### Finding the biaxial strain in the (010) plane that gives AlCu (P-1) a chosen mean nearest-neighbour distance

The aim is to find the biaxial strain in the (010) plane at which the mean nearest-neighbour distance of AlCu (P-1) reaches 2.4907 Å, within 0.0010 Å. Calculations with PET-OMat-S in UPET answer this. Each calculation must use one of the settings 0, +0.8, +1.6 and +2.4 %. Settings outside this list are not available.

The first run, at 0 %, gives 2.4641 Å. The last result was too low. The correction follows from the fact that stretching a crystal usually moves its atoms apart. The next run was made at +1.6 %. This gave 2.4813 Å. A linear estimate puts the target at roughly +2.47 %. The nearest setting, +2.4 %, gives 2.4907 Å. This result lies within the tolerance, so the search ends here.